The target was an effective hole mass of 0.522 mₑ, with a tolerance of 0.040 mₑ, and the candidates were 10 single layers that contain iodine. Each run used PBE+D3(BJ) in GPAW and covered a single candidate. Each candidate's minimum direct gap had been calculated earlier. The values were as follows.

| candidate | minimum direct gap (eV) |
|---|---|
| Sb2IBrO2 | 1.91 |
| SbI3 | 2.33 |
| Cd2I3Cl | 2.25 |
| CdI2 | 2.67 |
| CuI | 2.05 |
| SbAsI6 | 2.15 |
| AuI | 1.97 |
| ZrPI | 1.89 |
| BiSbI6 | 2.47 |
| Ga2Te2ICl | 1.84 |

The choice was guided by earlier results for single layers that contain iodine: among them, a larger minimum direct gap mostly came with a larger effective hole mass. Starting with SbAsI6, we found an effective hole mass of 1.117 mₑ. Being too high, the result led to the choice of Ga2Te2ICl, a crystal with a smaller minimum direct gap of 1.84 eV, which yielded 0.384 mₑ. The value lay below the target, so the search moved to a larger minimum direct gap. For Sb2IBrO2, with 1.91 eV, the calculation gave 0.409 mₑ. Since the value was below the target, the search moved to a larger minimum direct gap with AuI, at 1.97 eV, which gave 0.410 mₑ. The last value fell short of the target, so CuI, with its larger minimum direct gap of 2.05 eV, was calculated next, giving 0.540 mₑ. With 0.540 mₑ, CuI met the target of 0.522 mₑ, after five runs.